I looked for a minimum direct gap of 0.858 eV, within 0.070 eV, among 13 crystals of space group P3m1. Each candidate was calculated in turn, using rev-vdW-DF2 in Quantum ESPRESSO. Below is what earlier calculations give for the formation energy of each candidate.

```
candidate    formation energy (eV/atom)
TiSn3SeS7                         −0.70
Sr3SnI8                           −1.74
AlInTeSe                          −0.44
Ge3SnI8                           −0.70
Ge3Te2Se                          −0.15
ZrSnSe2S2                         −0.98
AlGe2SbS5                         −0.54
ZrSn3Se4S4                        −0.67
W3MoTeSe7                         −0.50
PbBi2Sb2Te7                       −0.21
W2TeS3                            −0.69
Ca3SnI8                           −1.70
HfSn2Se3S3                        −0.75
```

For crystals of space group P3m1, earlier results show a clear trend. A higher formation energy usually means a smaller minimum direct gap. So I picked candidates with that in mind.

First up was AlGe2SbS5. The result was 0.723 eV. Too low. Next was ZrSn3Se4S4, with a lower formation energy of −0.67 eV/atom. The result was 0.703 eV. With ZrSn3Se4S4 the result moved the wrong way. So formation energy isn't the only factor. I continued from there. Since the value falls short of the target, the search moves to a lower formation energy and takes HfSn2Se3S3 (−0.75 eV/atom). Its result is 0.850 eV. This one fits, so I stopped here.